The aim of this numerical experiment is to find, among 12 crystals that contain germanium, one whose band gap is 4.74 eV within 0.20 eV. The band gap is calculated with LAK in VASP, one candidate at a time. The structures used here were not relaxed in the present calculations but had previously been relaxed with r2SCAN. The following table lists the mean atomic mass of each candidate, which is already known.

```
candidate    structure  mean atomic mass (u)
Ge5Sn               Cm                 80.31
WSiGe               Cm                 94.85
Sc2GeTe4         I-4m2                 96.13
TiGeO4            P312                 30.75
Mg2SiGeO6           R3                 24.53
Si3Ge2PbC2        Cmm2                 57.59
Si3Ge2            R-3m                 45.90
SiGe4             C2/m                 63.72
GeTe               R3m                100.11
SiGeP2O           P2_1                 35.73
Si3Ge2SnN8          Cc                 32.88
Ti3Co3SiGe2        P-6                 54.86
```

In earlier results for crystals that contain germanium, those with a higher mean atomic mass have mostly shown a smaller band gap, and the selection of candidates relies on this. The first candidate is Sc2GeTe4, for which the band gap comes out as 0.53 eV. The result is below the target, so we continue with SiGeP2O, a candidate with a lower mean atomic mass (35.73 u), and obtain 1.77 eV. This is too low, so the next candidate should have a lower mean atomic mass. We choose Mg2SiGeO6, whose mean atomic mass is 24.53 u, and obtain 5.94 eV. The straight line through the last two results hits the target near 27.75 u in mean atomic mass. Of the crystals left, TiGeO4 is nearest, with 30.75 u. It comes out at 4.64 eV. The crystal therefore matches the target within the tolerance and is the one the search was looking for.